At what biaxial strain in the (10-10) plane does the strain normal to the plane of Sc2Ge2Te5 (P-3m1) come to -0.61 % (within 0.07 %)? To find out, we ran LDA calculations in CP2K. Runs can only be done at the following settings: -1.6, -0.8, +0.8 and +1.6 %.

The first run, at +0.8 %, gives -0.40 %. We know that a crystal that is stretched in a plane usually gets thinner across it. With the current value too high, that points toward +1.6 %, which comes out at -0.74 %. This search finishes without a setting inside the tolerance. The closest result is -0.74 %, from +1.6 %. The target of -0.61 % falls between the results of the neighbouring settings +0.8 % and +1.6 %, and a straight-line estimate places it near +1.29 %.